Calculations with HSE06@PBE in GPAW 26.7.0 were used to find the strain along [0001] under uniaxial stress giving Al5GaN6 (P3m1) a minimum direct gap of 4.83 eV, within 0.02 eV. Relaxation of the structures had been done with PBEsol, ahead of the calculations listed here. No runs were possible between or beyond the listed settings, which were -2.4, -1.2, 0, +1.2 and +2.4 %.

The first run, at -1.2 %, gave 4.96 eV. The result exceeded the target, but a single run gave no direction. A second run at 0 % gave 4.84 eV. The result fell within the tolerance, and no further runs were needed.